The aim is to find, among 10 crystals of three elements, one with a minimum direct gap of 0.80 eV to within 0.10 eV. I compute the minimum direct gap for one candidate at a time using r2SCAN+rVV10 in VASP. For the crystal structures, I relied on a prior relaxation performed with PBEsol. Each candidate's mean atomic mass is known in advance, as listed in the following table.

```
candidate  structure  mean atomic mass (u)
KZnSb         P6_3mc                    75
GaAlSb2        I-42d                    85
TlBiTe2         R-3m                   167
BaTi2O5           C2                    39
Ga3AlN4         P3m1                    37
LuScO3          P3m1                    54
Al2SbP           R3m                    52
SrLiP          P-62m                    42
Cd2As2O7        C2/m                    44
ScInSe3     P6_3/mmc                    79
```

I guide the selection by a trend seen in earlier results for crystals of three elements: a higher mean atomic mass mostly comes with a smaller minimum direct gap. For the first candidate, KZnSb, the calculation gives 0.62 eV. The result falls short of the target. I therefore choose Al2SbP, whose mean atomic mass is lower at 52 u, and obtain 0.81 eV. I therefore take this crystal as the one I was looking for, since its result meets the target within the tolerance. In total I made two runs.